## Which of the films with (11-20) faces has the wanted maximum atomic spin moment

Calculations with PBEsol in VASP 6.6.1 are used to find which of 12 films with (11-20) faces reaches a maximum atomic spin moment of 3.52 μB, within 0.10 μB. We go through the candidates one by one.

We start from values found in earlier calculations. The following table gives the mean nearest-neighbour distance for each candidate.

```
candidate          crystal structure                    film  mean nearest-neighbour distance (Å)
VC(11-20)                    WC type                   9.8 Å                                2.012
CoAg(11-20)                  WC type                   9.3 Å                                2.447
FeMo2(11-20)               CdI2 type                   4.3 Å                                2.499
CrPtTe2(11-20)                 P-3m1                   6.2 Å                                2.657
CoNiCu(11-20)                   P3m1                   6.2 Å                                2.367
ZnCo(11-20)                  WC type                   5.1 Å                                2.360
CoNiPt2Si2(11-20)                R3m                   7.7 Å                                2.276
NiCu(11-20)                  WC type                   6.2 Å                                2.384
CoPd(11-20)                     R-3m                   7.9 Å                                2.474
HoScSb2(11-20)                  R-3m                   4.2 Å                                2.881
CoCuPt(11-20)                   P3m1                   6.6 Å                                2.433
Co3Pd2Pt(11-20)                    –  8 Å, Pt at the surface                                2.439
```

In earlier results for films with (11-20) faces, crystals with a larger mean nearest-neighbour distance mostly show a larger maximum atomic spin moment. The choice of candidate follows this trend. Our first calculation is for CoPd(11-20). The maximum atomic spin moment is 2.01 μB. We are below the target, so the next crystal should have a larger mean nearest-neighbour distance. HoScSb2(11-20) fits, with 2.881 Å, and gives 3.53 μB. This crystal meets the target of 3.52 μB. The search took two runs.